Among 12 crystals that contain arsenic, we look for one with a Young's modulus of 54.1 GPa, to within 3.0 GPa. Each candidate is calculated in turn with PET-OMat-S, using UPET. The following table lists the mean nearest-neighbour distance for each candidate, taken from earlier calculations.

| candidate | structure | mean nearest-neighbour distance (Å) |
|---|---|---|
| Al3Ga3Sb4As2 | Pc | 2.5860 |
| Ga8As3P5 | Pm | 2.4019 |
| Al5Ga2InAs2P6 | P1 | 2.4072 |
| In5SbAs3P | R3m | 2.6702 |
| Sr2CaAsBr3 | P4/mmm | 3.0701 |
| Ca3Zn6Bi2As3P | P31m | 2.6504 |
| AlGaAsN | Pm | 2.0807 |
| CoPdAs | Pnma | 2.3859 |
| NiIrAs | P4/nmm | 2.3866 |
| Al5As3P2 | Imm2 | 2.4165 |
| ZnSnAsP | Pmm2 | 2.4698 |
| Ta3Nb3AsP5 | Cm | 2.5463 |

Among crystals that contain arsenic, a larger mean nearest-neighbour distance has mostly gone with a lower Young's modulus in earlier results. We use this to decide which candidate to try.

1. For Ta3Nb3AsP5, the first candidate, the Young's modulus is 271.9 GPa.
2. The result exceeds the target. Next comes Sr2CaAsBr3, with a larger mean nearest-neighbour distance of 3.0701 Å, and it gives 49.8 GPa.
3. Too low. The next candidate, Ca3Zn6Bi2As3P, has a smaller mean nearest-neighbour distance of 2.6504 Å and gives 55.2 GPa.

This crystal satisfies the requirement, and we can stop after three runs.